## The band gap of crystals that contain selenium and the selection of a candidate

The question was which of 10 crystals that contain selenium had a band gap of 3.691 eV, within 0.100 eV. The band gap was calculated with PBE0@PBE in GPAW, one candidate at a time. The crystal structures had been relaxed beforehand with PBE. The table below lists the mean atomic mass of the candidates, which was known before the search began.

```
candidate   structure  mean atomic mass (u)
WSe3           P4/ncc                105.19
Zn2SeS         Pmc2_1                 60.45
CdSeO4           Cmcm                 42.56
NaGaSe2        I4/mcm                 62.66
Al2Se3             Cc                 58.18
LaTa2AlSe8         C2                 96.63
Sn4SeS7           R3m                 64.85
MgSe           P6_3mc                 51.64
Zn3HgSeS3        P3m1                 71.49
ZnBeCd2Se4         Pm                 76.89
```

For crystals that contain selenium, earlier work had found that the band gap tended to be smaller when the mean atomic mass was higher. This served as a guide in choosing candidates.

The first candidate was Zn3HgSeS3, whose band gap came out at 1.678 eV. As the value was below the target, CdSeO4 was calculated next, having a lower mean atomic mass, 42.56 u. It gave 4.231 eV. A linear estimate from the last two results placed the target near a mean atomic mass of 48.68 u. The closest remaining candidate was MgSe, with 51.64 u, which gave 4.127 eV. The value lay above the target. The next candidate therefore had a higher mean atomic mass: Al2Se3, with 58.18 u, which gave 3.650 eV. This crystal matched the target, and the search was complete after four runs.